Mean nearest-neighbour distance of Li2LaIn (Heusler) as a function of pressure

Calculations with r2SCAN in VASP 6.6.1 are carried out at several settings of pressure in order to determine where the mean nearest-neighbour distance of Li2LaIn (Heusler) reaches 3.0685 Å, within 0.0020 Å. Runs can be carried out at 0, 0.5, 1 and 2 GPa only.

The search begins at 0 GPa, where the result is 3.0851 Å.

At this stage the result is too high. It is known that pressure usually brings the atoms closer together. The search therefore moves to 1 GPa, where the calculated value is 3.0611 Å.

From the last two points, a linear estimate puts the target at roughly 0.69 GPa. Using 0.5 GPa, the nearest available setting, the calculation gives 3.0726 Å.

Since 0.5 GPa and 1 GPa are neighbours and their results fall on either side of 3.0685 Å without meeting the tolerance, no further setting remains to be tried. Of the two, 0.5 GPa comes closest, with 3.0726 Å. Interpolating linearly gives an estimate of about 0.68 GPa.